Using PBEsol in VASP, we will search for the biaxial strain in the (001) plane at which the volume per atom of Zr3Hf5N8 (P2/m) comes to 11.41 Å³, allowing a deviation of 0.01 Å³. Keep in mind that runs can only be done at the following settings: -2.25, -1.5, -0.75 and 0 %.

As a first run, we take 0 %. This gives 11.50 Å³. So far the value is too high. Since stretching a crystal usually gives it more volume, the next setting should lie on the side this points to, so we try −1.5 %. It gives 11.31 Å³.

Next, we draw a straight line through the last two points. It meets the target near −0.71 %, so we run at −0.75 %, the closest setting, and get 11.41 Å³. Here the result matches the target of 11.41 Å³ within the tolerance, and the search ends.